From 12 crystals of space group R3, a crystal with a volume per atom of 11.599 Å³, within 0.500 Å³, is to be found. Candidates are calculated singly with PBEsol in VASP 6.6.1. The candidates are listed with their known mean atomic mass.

| candidate | mean atomic mass (u) |
|---|---|
| Sc2AlInS6 | 42 |
| NaV2HO6 | 22 |
| MgCdSn2O6 | 47 |
| LaAlFe2O6 | 37 |
| VCo3Si4 | 43 |
| Pt4Pb7Sb | 196 |
| Al3Ga3WO12 | 35 |
| TiMnCr2O6 | 30 |
| Li2WGeSe6 | 74 |
| ScRuBi2O6 | 66 |
| SrCdSn2O6 | 53 |
| In2FeRuO6 | 48 |

For crystals of space group R3, earlier calculations indicate that the volume per atom is mostly larger where the mean atomic mass is higher. Candidates are selected with this in mind. The first candidate is TiMnCr2O6, with a volume per atom of 9.932 Å³. Too low. A higher mean atomic mass is chosen next, that of VCo3Si4 (43 u), which yields 11.268 Å³. The crystal sought is thus identified after two runs.